# Which of the crystals that contain silver has the wanted Fermi velocity

There are 9 crystals that contain silver to choose from. The target is a Fermi velocity of 12.479 ×10⁵ m/s, with a tolerance of 0.200 ×10⁵ m/s. The candidates are calculated one after another with PBE+D3(BJ) in Quantum ESPRESSO. The next table shows one value per candidate. It is the mean nearest-neighbour distance, taken from earlier calculations.

```
candidate  structure  mean nearest-neighbour distance (Å)
AgS2N           Imm2                                 1.78
GaAgO2        P4/mmm                                 2.08
GaAgSeS          R3m                                 2.45
AgSe2N          Imm2                                 1.90
Ag2Hg         P6/mmm                                 2.78
GaAgTeSe         R3m                                 2.57
GaAgSeS         Amm2                                 2.47
AlAgSeO          R3m                                 2.32
AlAgTe2         Amm2                                 2.77
```

We use a trend to guide the search. For crystals that contain silver, earlier results link a larger mean nearest-neighbour distance to a higher Fermi velocity in most cases.

The search begins with GaAgO2. Its Fermi velocity is 1.976 ×10⁵ m/s.

Since the value is too low, the search moves to a larger mean nearest-neighbour distance. The next candidate is Ag2Hg, with 2.78 Å. It gives 12.396 ×10⁵ m/s.

The result lies within the tolerance. This crystal is the answer, found after two runs.